# Adjusting share of Zr replaced by Hf to bring ZrO2 (P2_1/c) to a target band gap

Target for ZrO2 (P2_1/c): a band gap of 3.79 eV, within 0.01 eV. I vary the share of Zr replaced by Hf and calculate each setting with PBEsol in Quantum ESPRESSO. My calculations are restricted to 0, 25, 50 and 75 %, so the answer has to come from those runs.

Run 1, at 25 %, gives 3.66 eV. That is too low, and one run does not tell me which way to move, so I try 0 % next. It gives 3.59 eV.

A straight line through the last two runs reaches the target at about 71 %. The nearest available setting is 75 %, which gives 3.88 eV. From a straight line through the last two runs the target should lie at about 52 %. At 50 %, the closest I can use, I get 3.79 eV. That is within the tolerance, so I stop here after four runs.